At which strain along [110] under uniaxial stress does SiCO4 (I4_1md) have a band gap of 5.865 eV, to within 0.008 eV? Calculations with r2SCAN in VASP 6.6.1 are used to answer this. The available settings are -2.4, -1.2, 0, +1.2 and +2.4 %, and runs at settings in between are not possible.

The first run, at +1.2 %, gives 5.820 eV.

Next comes -1.2 %, because the value is too low and one run alone does not tell which way to go. This gives 5.898 eV.

Following a linear estimate from the last two results, the target lies near -0.2 %, so the next run is at 0 %. It gives 5.864 eV.

Here the result falls within the tolerance around the target 5.865 eV, and the search ends.